**Control of the band gap of WSeS (P-3m1) by number of layers**

This search seeks the number of layers at which the band gap of WSeS (P-3m1) equals 0.817 eV within 0.020 eV, computed with LDA in SIESTA. All crystal structures had been relaxed with PBE+D3(BJ) prior to these calculations. Calculations are available only at 1, 2, 3 and 4 layers.

At 2 layers, the result is 1.034 eV.

This is too high, and one run does not show the direction, so a second run follows at 3 layers. It gives 0.854 eV.

The step went the right way but not far enough, so 4 layers follows. It gives 0.804 eV.

This is within tolerance, and the search ends.